Among crystals of space group P3m1, a crystal with the wanted mean nearest-neighbour distance

Which of these 11 crystals of space group P3m1 has a mean nearest-neighbour distance of 2.49 Å, to within 0.04 Å? We work through them one at a time with PBE in VASP 6.6.1.

The table below lists the mean atomic mass of each candidate, which is already known.

```
candidate,mean atomic mass (u)
AlIn3P4,61.92
AlGa3SbN3,49.99
Na2CuBr2Cl,50.80
TiAl2Ni,40.13
AuBi,202.97
In5BN6,55.75
Y2MgAg2Sn,89.43
AlGa2As2P,57.87
NiPt,126.89
TiNbCN,41.70
Ti3SnO8,32.53
```

For crystals of space group P3m1, earlier results show a mean nearest-neighbour distance that is mostly larger where the mean atomic mass is higher. We let this guide which candidate to try.

The first candidate is Y2MgAg2Sn. Its mean nearest-neighbour distance comes out as 2.91 Å. Above target, so we go to Ti3SnO8, whose mean atomic mass is lower at 32.53 u. Result: 1.82 Å. Drawing a straight line through the last two points, we expect the target near a mean atomic mass of 67.51 u. So we take AlIn3P4 (61.92 u) and get 2.50 Å. That meets the target of 2.49 Å within the tolerance, and the search stops here.